The aim is to find the thickness of a film with (110) faces that brings the electron affinity of SnS2 (I-42d) to 4.793 eV, to within 0.006 eV. Each run is a calculation with HSE06@PBE in GPAW. The crystal structures had been relaxed with PBE before these calculations. Calculations are available only at 8.7, 10.9, 13 and 15.2 Å.

The calculation at 13 Å, the first in the series, gives 4.837 eV. This is above the target. One run does not show which way to go, so a second run is made at 10.9 Å. It gives 4.797 eV. That is close enough to the target of 4.793 eV, and the search stops here.